Log: screening crystals that contain nitrogen by band gap

I am searching 12 crystals that contain nitrogen for a band gap of 4.9 eV, within 0.2 eV, calculating one candidate at a time with PBEsol in VASP 6.6.1.

Earlier calculations give the following volumes per atom for the candidates:

| candidate | structure | volume per atom (Å³) |
|---|---|---|
| GaAl3N4 | P-43m | 10.7 |
| Al7GaN8 | P3m1 | 10.6 |
| BN | wurtzite | 5.9 |
| Ga2SbN | P3m1 | 18.5 |
| GaInN2 | P3m1 | 13.4 |
| GaN | P6_3/mmc | 11.2 |
| AlIn7N8 | P3m1 | 14.8 |
| Ta2N | P3m1 | 13.2 |
| Ga2InN3 | Cmc2_1 | 12.6 |
| Ga3AlN4 | P1 | 11.1 |
| ScAl3N4 | Cm | 11.3 |
| Ga3AlN4 | Cm | 11.1 |

For crystals that contain nitrogen, earlier results suggest that when the volume per atom is larger, the band gap is mostly smaller. That guides my next pick. First run: Ga2InN3, with a band gap of 1.0 eV. That falls short, so I went to a smaller volume per atom with BN (5.9 Å³): 5.0 eV. That matches 4.9 eV within tolerance, so I have my crystal.